# Matching a required minimum direct gap among crystals of space group Cm

Calculations with LDA in CP2K 2026.2, made for one candidate at a time, are to find which of 8 crystals of space group Cm has a minimum direct gap of 2.36 eV, within 0.05 eV. Relaxation of the crystal structures had been done with r2SCAN before the present calculations.

Below, each candidate is listed with its mean atomic mass, which is already known.

\begin{tabular}{lr}
\hline
candidate & mean atomic mass (u) \\
\hline
Al2GaInSb4 & 91 \\
ScGaO3 & 33 \\
CaMg2ZnCd2O6 & 40 \\
CaMg2ZnCd2Se6 & 71 \\
Al6As5P & 47 \\
Cd5PbSe4S2 & 96 \\
ScAlGa4N6 & 36 \\
CaMg2ZnCd2S6 & 48 \\
\hline
\end{tabular}

Previous results for crystals of space group Cm show mean atomic mass and minimum direct gap mostly moving in opposite directions, those with a higher mean atomic mass having a smaller minimum direct gap. This guides the selection.

The calculation for the first candidate, Al2GaInSb4, yields 0.26 eV.

The value falls short of the target, so the search moves to a lower mean atomic mass, taking ScAlGa4N6 (36 u). Its result is 2.37 eV.

The value matches 2.36 eV within the tolerance, so this is the crystal sought.